Selection of a crystal with a target minimum direct gap from crystals that contain magnesium

This section describes a search among 13 crystals that contain magnesium for a minimum direct gap of 1.6 eV, with a tolerance of 0.1 eV. Calculations are performed with PBE in GPAW 26.7.0, one candidate at a time.

For all candidates, the mean atomic mass is available in advance, as listed below.

| candidate | structure | mean atomic mass (u) |
|---|---|---|
| YMg4NbO8 | I-4 | 29.07 |
| CaMgF4 | Cmmm | 23.40 |
| MgO | P4_2/mnm | 20.15 |
| MgSc2S4 | spinel | 34.64 |
| MgHg3Sn2Se8 | C2 | 106.80 |
| Mg8TeSe3S4 | P3m1 | 42.95 |
| Mg2HfTiO6 | P4/mmm | 37.10 |
| BaMgCdTeO6 | F-43m | 49.76 |
| MgTiCu2Te4 | I-4 | 88.71 |
| MgTiO3 | R3m | 24.03 |
| MgIn2S4 | spinel | 54.60 |
| MgCd2Se3 | P6_3mc | 81.01 |
| Mg3Br4F2 | I4/mmm | 47.84 |

For crystals that contain magnesium, it is known from earlier results that a higher mean atomic mass is mostly accompanied by a smaller minimum direct gap. This trend is used to select the next candidate. A first calculation is made for BaMgCdTeO6, yielding 0.2 eV. This result is below the target, so a crystal with a lower mean atomic mass is taken next: YMg4NbO8, whose mean atomic mass is 29.07 u. It gives 3.2 eV. From the last two results, a linear estimate points to a mean atomic mass of roughly 40.10 u. Among those left, Mg8TeSe3S4 is closest with 42.95 u. It returns 1.3 eV. Drawing a straight line through the last two points, the target should sit near a mean atomic mass of 40.76 u. Mg2HfTiO6 is nearest among those left, with 37.10 u, and comes out at 1.1 eV. The result for Mg2HfTiO6 moved away from the target, contrary to the rule of thumb, which shows that the mean atomic mass is not the only factor. The search is continued. A lower mean atomic mass is sought in the next candidate because the last result lies below the target. This leads to MgSc2S4, with 34.64 u, which gives 1.6 eV. The search is complete after five runs: MgSc2S4 gives 1.6 eV, which meets the target of 1.6 eV.